### Finding the pressure at which ZrPbSeO2 (P4/mmm) reaches a wanted density

For ZrPbSeO2 (P4/mmm), we ask which pressure gives a density of 7.34 g/cm³, with a tolerance of 0.04 g/cm³, and answer it with PBE runs in VASP. Runs can be performed at 0, 3, 6 and 12 GPa, but not at any intermediate setting.

A first run at 0 GPa gives 7.04 g/cm³. The result so far is too low. Since pressure raises the density, we move to 3 GPa, which gives 7.25 g/cm³. We moved in the right direction but fell short, and try 6 GPa next. It gives 7.45 g/cm³. The search ends without a match. Results for 3 GPa and 6 GPa, two adjacent settings, enclose 7.34 g/cm³ but both miss the tolerance. We report 3 GPa, at 7.25 g/cm³, as the closest, and estimate from a straight line that the target would be reached at about 4.3 GPa.